Search over biaxial strain in the (001) plane for the target minimum direct gap of Si5GeN8 (I-4)

For Si5GeN8 (I-4), the biaxial strain in the (001) plane is varied until the minimum direct gap equals 3.753 eV within 0.008 eV. Each run is an LDA calculation in CP2K. Structural relaxation was done separately, with PBEsol, prior to these calculations. Calculations can be carried out for -0.8, 0, +0.8 and +1.6 % only, and at no other setting.

The search starts at 0 %, which gives 3.813 eV.

The value is too high, and the direction of change is not yet known. A second run at +1.6 % gives 3.697 eV.

By a linear estimate, the target lies at about +0.83 %. Running at the nearest available setting, +0.8 %, gives 3.758 eV.

The target of 3.753 eV is met within tolerance, and the search stops here.